Finding the strain along [100] under uniaxial stress that gives Al2Ga3P5 (Cm) the wanted band gap

This entry searches for the strain along [100] under uniaxial stress at which the band gap of Al2Ga3P5 (Cm) is 1.344 eV, allowing 0.020 eV. LDA calculations in VASP 6.6.1 supply the values. Runs are possible only at the following settings: -3, -2, -1 and 0 %.

Starting at 0 %, the calculation gives 1.423 eV. The value from the first run, taken at an end of the range, was too high. The settings left to try all lie on the same side of it. Of these, −1 % is next, with a result of 1.338 eV. With this result inside the tolerance, the search is complete after two runs. Interpolated between the runs, 1.344 eV exactly corresponds to roughly −0.93 %.